Minimum direct gap across crystals that contain magnesium: search for a target value

The task was to identify, among 14 crystals that contain magnesium, a crystal with a minimum direct gap of 3.1 eV ± 0.1 eV. I calculated candidates one by one using PBEsol in GPAW. The candidates and their known mean atomic mass are as follows.

```
candidate	mean atomic mass (u)
MgZnSiO4 (Imma)	26.0
CaMg2N2 (P-3m1)	23.3
MgZn2HgS4 (P3m1)	60.5
Mg2Zn3CdO6 (P3m1)	37.8
Mg3HgTe2S2 (P3m1)	74.1
MgHCl (P6_3/mmc)	20.3
SrMgO4 (I422)	29.3
Mg6As3P (R-3m)	40.2
Mg6AsP3 (R-3m)	31.4
CaMgO2 (R-3m)	24.1
MgAg2GeSe4 (I-4)	78.6
Mg2Sn2SeS3 (Cm)	57.6
Mg4TiSnO8 (P2/m)	28.0
Mg3Te2Se (P3m1)	67.8
```

I guide the choice by a trend seen in earlier results for crystals that contain magnesium: those with a higher mean atomic mass mostly have a smaller minimum direct gap.

Starting candidate: Mg2Sn2SeS3, result 1.0 eV. The result is below the target. Next came CaMgO2, with a lower mean atomic mass of 24.1 u, which gave 4.4 eV. By a linear estimate from the last two results, the target corresponds to a mean atomic mass near 36.9 u. The closest candidate left is Mg2Zn3CdO6, at 37.8 u. It gave 0.4 eV. A straight line through the last two results puts the target at a mean atomic mass of about 28.6 u. Of the remaining candidates, Mg4TiSnO8 comes nearest (28.0 u), and it gave 2.8 eV. From a straight line through the last two results, the target lies at a mean atomic mass of about 26.8 u. The run for MgZnSiO4, the nearest remaining candidate at 26.0 u, gave 3.1 eV. That matches the target of 3.1 eV within the tolerance, so this is the crystal I was after.